A screen of crystals that contain zinc for a chosen formation energy

Among 10 crystals that contain zinc, we looked for one with a formation energy of -0.9935 eV/atom, within 0.0300 eV/atom. The formation energy was calculated with PBE in CP2K 2026.2, candidate by candidate. The mean atomic mass did not need calculating. It was known for all candidates, as follows.

```
candidate    structure  mean atomic mass (u)
Mg3Zn4CdO8          Pm                  35.9
ZrZnP            P-62m                  62.5
Zn7Te5Se2          R3m                  89.5
Zn3Cd4Te6Se        R3m                 106.5
ZnCd2Pd           Pmm2                  99.2
ScTaZnRe         F-43m                 119.4
ZnCr2S4         spinel                  42.5
Zn3Cd3Se2S4       P3m1                  68.3
Zn3Cd5SeS7        P3m1                  66.3
YZnCuP2           P3m1                  56.0
```

We relied on a trend seen in crystals that contain zinc. Where the mean atomic mass was higher, the formation energy was mostly higher too. The next candidate was picked on that basis. The first candidate was ZrZnP. Its formation energy came out as -0.6294 eV/atom. Above the target. A crystal with a lower mean atomic mass was needed. We took Mg3Zn4CdO8 (35.9 u), which gave -1.7973 eV/atom. A linear estimate placed the target at a mean atomic mass of about 54.2 u. Among the remaining crystals, YZnCuP2 was closest at 56.0 u. It came out at -0.8069 eV/atom. The linear estimate gave a mean atomic mass of about 52.2 u. ZnCr2S4, at 42.5 u, was the nearest candidate left. Its result was -0.8820 eV/atom. The target window for mean atomic mass was set at 35.9 u to 42.5 u. It followed from the earlier results and the rule that guided the search. No candidate left untried had a mean atomic mass inside it. The nearest value was ZnCr2S4's, -0.8820 eV/atom. The search ended there.